At which thickness of a film with (0001) faces does Na3Bi (P6_3/mmc) have a mean nearest-neighbour distance of 3.1445 Å, within 0.0030 Å? The calculations below, done with PBEsol in VASP 6.6.1, answer this. Runs are possible only at 4.8, 9.6, 14.4 and 19.3 Å.

The first setting is 14.4 Å. The result is 3.1502 Å. That is too high, and one run does not show which way to go, so the second run is at 19.3 Å. It gives 3.1565 Å.

The last step increased the distance to the target. At 9.6 Å, on the other side, the result is 3.1436 Å. This lies within the tolerance of the target, which ends the search.

All runs described above are listed below in the order they were made.

| thickness (Å) | mean nearest-neighbour distance (Å) |
|---|---|
| 14.4 | 3.1502 |
| 19.3 | 3.1565 |
| 9.6 | 3.1436 |